This search varies the biaxial strain in the (100) plane for Ga2Fe6C (P4/mmm). The target mean nearest-neighbour distance is 2.169 Å, within 0.003 Å. Each run is a calculation with PET-OMat-S in UPET. Runs are possible only at -3.6, -2.4, -1.2 and 0 %.

Run 1 is at 0 %. It gives 2.188 Å. The value is too high. We know that stretching a crystal usually moves its atoms apart. So we move to -2.4 %. The result is 2.152 Å. A linear estimate from the last two runs gives about -1.3 %. The run is made at -1.2 %, the nearest setting. Result: 2.170 Å. The target 2.169 Å is met within the tolerance. The search ends here.